# A search among crystals of space group Cm for a target mean nearest-neighbour distance

Among 10 crystals of space group Cm, one with a mean nearest-neighbour distance of 2.54 Å within 0.03 Å is sought. Candidates are calculated one after the other with PBEsol using VASP. For all candidates, the mean atomic mass is known in advance and is given below.

| candidate | mean atomic mass (u) |
|---|---|
| AlGa2SbAs2 | 73 |
| CdSnPbTeSe2 | 121 |
| AlGa2In2SbAs4 | 82 |
| Si18GeSn | 35 |
| Hf2Ti3MoN6 | 57 |
| MgZnCd2Hg2O6 | 68 |
| Cd7HgSe8 | 101 |
| In2B4P3N3 | 34 |
| AlGa2SbP2 | 58 |
| FeNiB2 | 34 |

Among crystals of space group Cm, a higher mean atomic mass has generally been found to accompany a larger mean nearest-neighbour distance in earlier results. The selection of candidates is guided accordingly.

1. As the first candidate, Hf2Ti3MoN6 is calculated, yielding a mean nearest-neighbour distance of 2.11 Å.
2. The result is below the target, which points to a crystal with a higher mean atomic mass. For Cd7HgSe8, with a mean atomic mass of 101 u, the value obtained is 2.64 Å.
3. This value is too high, so a crystal with a lower mean atomic mass is considered next: AlGa2In2SbAs4, whose mean atomic mass is 82 u. It gives 2.50 Å.

The search ends here without success. On the basis of the results so far and the rule that directed the search, the wanted crystal would have a mean atomic mass between 82 u and 101 u. Among the candidates not yet tried, none lies in this interval. The closest value reached was AlGa2In2SbAs4's, 2.50 Å.